Search over share of Au replaced by Cd for a target density in Au2P3 (C2/m)

This search looks for the share of Au replaced by Cd that brings the density of Au2P3 (C2/m) to 8.723 g/cm³ within 0.200 g/cm³. All runs use PBEsol in GPAW. The available settings were limited to 0, 25, 50, 75 and 100 %.

A first run is made at 100 % and gives 5.117 g/cm³. Starting at the edge of the range produced a result that was too low. The search therefore continues on the one remaining side with 75 %, for which the calculation gives 5.929 g/cm³. The last step went the right way but not far enough, so the next run is at 50 %, further on. It gives 6.747 g/cm³. Since the value moved toward the target without reaching it, the setting is pushed on to 25 %. The result is 7.713 g/cm³. The direction was right, the distance not. At 0 %, further on, the result is 8.619 g/cm³. That result lies close enough to 8.723 g/cm³, so no further run is needed.

For reference, each run described above appears in the following table, in order of execution.

| share replaced (%) | density (g/cm³) |
|---|---|
| 100 | 5.117 |
| 75 | 5.929 |
| 50 | 6.747 |
| 25 | 7.713 |
| 0 | 8.619 |